## Which strain along [010] under uniaxial stress brings the transverse strain of Al4SbAsP2 (Cm) to a set value?

The task is to find the strain along [010] under uniaxial stress at which Al4SbAsP2 (Cm) has a transverse strain of 0.324 %, within 0.070 %. Calculations with PBE in VASP 6.6.1 provide the answer. You can run the calculation only at -3, -1.5, +1.5 and +3 %.

A first calculation at -3 % gives 0.711 %. So far the result is too high. We know that a crystal that is stretched in one direction usually shrinks across it. This tells us which side to search, and the next run uses -1.5 %, which gives 0.359 %. The value is within the tolerance, and the search ends after two runs.